**Point defects in crystals that contain platinum: selection by change in volume per atom**

Using PBE+D3(BJ) in VASP, the change in volume per atom is calculated for candidates from a set of 16 point defects in crystals that contain platinum, one after another, until one reaches 2.12 % within 0.20 %. The table below lists the distance to the site's neighbours of each candidate, taken from earlier calculations.

```
candidate   crystal structure                      defect  mean distance to neighbours (Å)
Pt4Te3Se5                P3m1  Cl-doped, cell of 36 atoms                           2.6005
PtSn2Se2S4               P3m1  Te-doped, cell of 36 atoms                           2.6249
PtSnSe3S                 P3m1   N-doped, cell of 24 atoms                           2.2008
TiPtS4                  P-3m1  Ga-doped, cell of 24 atoms                           2.4617
PtSnSe2S2                  Pm  As-doped, cell of 24 atoms                           2.5669
Pt2SnSe6                 C2/m  Br-doped, cell of 27 atoms                           2.6749
PtTeS                    P3m1                    11.1% Sb                           2.6300
HfPt2Te5Se               P3m1   I-doped, cell of 36 atoms                           2.7952
PtSn2Se6                P-3m1  Al-doped, cell of 36 atoms                           2.5978
HfPtSe2S2                  Pm  Br-doped, cell of 24 atoms                           2.8401
Pt3Te2Se4                P3m1   S-doped, cell of 36 atoms                           2.4575
PtSn2S6                 P-3m1  As-doped, cell of 36 atoms                           2.4810
PdPtTe2S2                  Pm  Br-doped, cell of 24 atoms                           2.5994
PtSn3Se2S6                 Cm  Cl-doped, cell of 24 atoms                           2.7290
HfPtSnSe6                P3m1  Bi-doped, cell of 36 atoms                           2.8374
Pt3Se4S2                P-3m1   I-doped, cell of 36 atoms                           2.6940
```

For point defects in crystals that contain platinum, earlier results show a general trend: where the distance to the site's neighbours is larger, the change in volume per atom is mostly larger. This trend guides the choice.

The calculation for S-doped Pt3Te2Se4, the first candidate, gives -0.58 %.

The value falls short of the target. The next choice is I-doped Pt3Se4S2, which has a larger distance to the site's neighbours of 2.6940 Å, and the calculation gives 2.24 %.

This is close enough to the target of 2.12 %, and the search among the crystals ends here.